Among 10 films with (11-20) faces, we look for one whose ionisation energy lies within 0.030 eV of 5.544 eV. The calculations use GPAW 26.7.0 at the WC level, one candidate at a time. These calculations start from structures that had already been relaxed with PBE.

Earlier calculations give the following values of band gap for the candidates.

| candidate | crystal structure | film | band gap (eV) |
|---|---|---|---|
| In2AsP(11-20) | P3m1 | 8.6 Å | 1.24 |
| GaP(11-20) | wurtzite | 7.8 Å | 1.76 |
| Al3SbAs2(11-20) | P3m1 | 8.3 Å | 0.93 |
| ZnTe(11-20) | wurtzite | 6.5 Å | 2.02 |
| Cd2HgSeS2(11-20) | P3m1 | 6.4 Å | 1.29 |
| GaAlN2(11-20) | R3m | 7.9 Å | 1.82 |
| B2PN(11-20) | R3m | 8.7 Å | 0.21 |
| In2CS(11-20) | R3m | 7.7 Å | 0.52 |
| GaIn2SbP2(11-20) | P3m1 | 6.4 Å | 0.50 |
| AlBPN(11-20) | P3m1 | 9.5 Å | 1.58 |

The search draws on a trend seen in earlier results for films with (11-20) faces, where a larger band gap mostly comes with a higher ionisation energy.

1. For the first candidate, Al3SbAs2(11-20), the result is 5.011 eV.
2. The last result is short of the target, so the search moves to ZnTe(11-20), which has a larger band gap (2.02 eV). It returns 5.532 eV.

The value is close enough to 5.544 eV, so this is the crystal required.